The target is a volume per atom of 11.76 Å³ ± 0.01 Å³ for MgZnO2 (Cm). The biaxial strain in the (010) plane is varied, and each setting is evaluated with rigid-ion Morse in LAMMPS. Only the settings -1, -0.5, 0, +0.5 and +1 % can be used for the runs.

The first run, at 0 %, gave 11.84 Å³. Because stretching a crystal usually gives it more volume, a result that is too high indicates on which side the next setting lies. -0.5 % was therefore run, giving 11.80 Å³.

Joining the last two results by a straight line puts the target at roughly -1.00 %. At -1 %, the nearest available setting, the result was 11.76 Å³. The target of 11.76 Å³ is thereby met within the tolerance, and the search was stopped.